### Searching among crystals of space group Cc for a chosen band gap

This section asks which of 9 crystals of space group Cc reaches a band gap of 2.405 eV, to within 0.060 eV. Candidates are calculated one by one with r2SCAN0 in VASP 6.6.1. The geometries used here come from an earlier relaxation with PBE. The following table lists the mean atomic mass, which is known for every candidate.

<table>
<tr><th>candidate</th><th>mean atomic mass (u)</th></tr>
<tr><td>Ge2CSO</td><td>41.1</td></tr>
<tr><td>Si2CSO</td><td>23.2</td></tr>
<tr><td>Al2GaSb3</td><td>81.5</td></tr>
<tr><td>TiSiN2O</td><td>24.0</td></tr>
<tr><td>Ga2S3</td><td>47.1</td></tr>
<tr><td>AlGaSe3</td><td>66.7</td></tr>
<tr><td>AlGaS3</td><td>38.6</td></tr>
<tr><td>SiGeCSO</td><td>32.2</td></tr>
<tr><td>ZrSiN2O</td><td>32.7</td></tr>
</table>

Earlier results for crystals of space group Cc point to a relation between mean atomic mass and band gap. A higher mean atomic mass mostly comes with a smaller band gap. The search is guided by this relation.

The first candidate, ZrSiN2O, gives 5.727 eV. Since the result lies above the target, a crystal with a higher mean atomic mass is taken next: Al2GaSb3, at 81.5 u, which gives 2.366 eV. This crystal is therefore the one that was sought.